One candidate at a time, r2SCAN calculations in the unnamed code give the Young's modulus of 9 crystals of four elements, until one reaches 272.2 GPa within 10.0 GPa. Earlier calculations give the volume per atom of each candidate, listed below.

| candidate | structure | volume per atom (Å³) |
|---|---|---|
| K3Ta2NbO9 | P4/mmm | 12.725 |
| LaGa2Ag3O6 | C2/m | 13.958 |
| ZrPtRuSi2 | I-4m2 | 15.557 |
| Cd2SiGeAs4 | I-4 | 24.600 |
| ZrTiGe2O8 | Immm | 10.509 |
| Y2ScInN4 | R-3m | 13.299 |
| CdHgTeSe | P3m1 | 32.198 |
| LiCoIrSi | R-3m | 11.050 |
| Al6SbAs4P | Cm | 23.459 |

Among crystals of four elements, a larger volume per atom has mostly gone with a lower Young's modulus in earlier results. The search uses this as a guide. First, CdHgTeSe is calculated: 34.8 GPa. Too low, so we move to a smaller volume per atom: ZrPtRuSi2, with 15.557 Å³, gives 263.7 GPa. The result is within tolerance, and the search ends with this crystal after two runs.